The question is this. At which strain along [001] under uniaxial stress does the mean nearest-neighbour distance of CoNi3Pt4Si8 (Pm) reach 2.3512 Å, within 0.0006 Å? We answer it with calculations using PBE in VASP. The choice is restricted. Runs are possible at 0, +0.8, +1.6 and +2.4 %, and not at values in between.

At 0 %, the starting point, the value comes out as 2.3441 Å. Here the result is too low. Since stretching a crystal usually moves its atoms apart, we can tell where to look rather than guess. The next run uses +1.6 %, and it yields 2.3513 Å. That is close enough to 2.3512 Å, and we can stop here. If we interpolate between the runs, 2.3512 Å is reached exactly at roughly +1.578 %.